## Picking a candidate from crystals that contain gallium with a given band gap

The question is which of 11 crystals that contain gallium has a band gap of 1.4 eV, within 0.1 eV. The band gap is calculated with LDA in CP2K, one candidate at a time. Here are the formation energies of the candidates, taken from calculations done before:

<table>
<tr><th>candidate</th><th>structure</th><th>formation energy (eV/atom)</th></tr>
<tr><td>Al2GaAs2P</td><td>I-4m2</td><td>-0.48</td></tr>
<tr><td>Al3GaSb2AsP</td><td>Pm</td><td>-0.31</td></tr>
<tr><td>AlGa5As6</td><td>P31m</td><td>-0.35</td></tr>
<tr><td>AlGaIn2Sb3As</td><td>Amm2</td><td>-0.16</td></tr>
<tr><td>Al3Ga2As2P3</td><td>R3m</td><td>-0.49</td></tr>
<tr><td>AlGa2InAs4</td><td>Pm</td><td>-0.33</td></tr>
<tr><td>Al2GaIn2N5</td><td>Cm</td><td>-0.91</td></tr>
<tr><td>AlGaInN3</td><td>P3m1</td><td>-0.83</td></tr>
<tr><td>AlGa</td><td>Cmmm</td><td>0.07</td></tr>
<tr><td>Ga2BAs3</td><td>P3m1</td><td>-0.05</td></tr>
<tr><td>Ga2In2Sb3P</td><td>Cmm2</td><td>-0.12</td></tr>
</table>

For crystals that contain gallium, previous results suggest that the formation energy and the band gap tend to move in opposite directions. So a candidate with a higher formation energy is likely to have a smaller band gap.

For AlGaInN3, the first one tried, the band gap is 0.9 eV. The result is below the target, so I moved to a crystal with a lower formation energy, namely Al2GaIn2N5 (-0.91 eV/atom). That gives 1.3 eV. So this crystal is the one, found after two runs.